The aim was to find, among 11 crystals of space group I4_1/a, one whose density is 7.0 g/cm³ to within 0.1 g/cm³, calculating candidates one after another with PBEsol in VASP. For each candidate the mean atomic mass was known beforehand, as the table shows.

```
candidate  mean atomic mass (u)
ScVO4                     26.65
SrWO4                     55.91
AgReO4                    59.68
LaAsO4                    46.30
SrMoO4                    41.26
HfSnO4                    60.20
ScAsO4                    30.65
KIO4                      38.33
LiYF4                     28.64
Li4AsH                    17.28
YAsO4                     37.97
```

The choice is guided by earlier results for crystals of space group I4_1/a, in which a higher mean atomic mass mostly came with a higher density.

A first calculation for YAsO4 yields a density of 5.4 g/cm³. The result is under the target, so the next choice was SrWO4, with its higher mean atomic mass of 55.91 u. It gives 6.4 g/cm³. A straight line through the last two results puts the target at a mean atomic mass of about 66.67 u. Of the remaining candidates, HfSnO4 (60.20 u) comes nearest, and it gives 8.9 g/cm³. Since the result is too high, we chose AgReO4, whose mean atomic mass is lower at 59.68 u, and obtained 7.4 g/cm³. Taken together, the results so far and the rule guiding the search place the wanted crystal at a mean atomic mass between 55.91 u and 59.68 u, but none of the remaining untried candidates falls in that range. The closest result was that of AgReO4, at 7.4 g/cm³, so the search ends here after four runs without a match.